The task is to find the pressure at which LaP (rock salt) has a volume per atom of 27.35 Å³, to within 0.10 Å³, using calculations with r2SCAN in the unnamed plane-wave code. You are limited to the settings 0, 2, 4 and 8 GPa, and no runs can be made at values in between.

A first run at 0 GPa gives a value of 27.98 Å³.
Our current result is too high, and we know that pressure lowers the volume per atom. This tells us which side of the range to search, and the next run, with 4 GPa, gives 26.67 Å³.
A linear estimate from the last two runs puts the target at roughly 1.9 GPa. The nearest setting available is 2 GPa, which gives 27.29 Å³.
This lies within the tolerance of the target, so the search ends here.